We searched for the strain along [0001] under uniaxial stress that brought the mean nearest-neighbour distance of ZrTaC2 (R-3m) to 2.249 Å, to within 0.001 Å, using PBEsol calculations in Quantum ESPRESSO. Only a fixed set of settings was available for the simulations: -2, -1, 0, +1 and +2 %.

A first calculation at 0 % yielded 2.252 Å. With the current value too high, the search drew on a basic fact: stretching a crystal usually moves its atoms apart. Following it, the next run was made at -2 % and gave 2.246 Å.

A linear estimate from the last two runs put the target near -1.0 %, so the run was made at -1 %, the closest setting available. It gave 2.249 Å. That settled it. The result lay within the tolerance, and three runs had been enough.